The volume per atom of TiAu2 (I4/mmm) as a function of the biaxial strain in the (001) plane

Which biaxial strain in the (001) plane brings the volume per atom of TiAu2 (I4/mmm) to 16.77 Å³, within 0.02 Å³, was established by successive r2SCAN calculations with VASP. Only the settings -0.8, 0, +0.8 and +1.6 % can be examined, as the runs are restricted to these values.

At 0 %, the initial run yields 16.90 Å³. It is known that stretching a crystal usually gives it more volume. As the result so far was too high, the search continued with -0.8 %, yielding 16.76 Å³. That result falls within the tolerance, which brought the search to an end. The runs suggest, on interpolation, that exactly 16.77 Å³ is reached at about -0.743 %.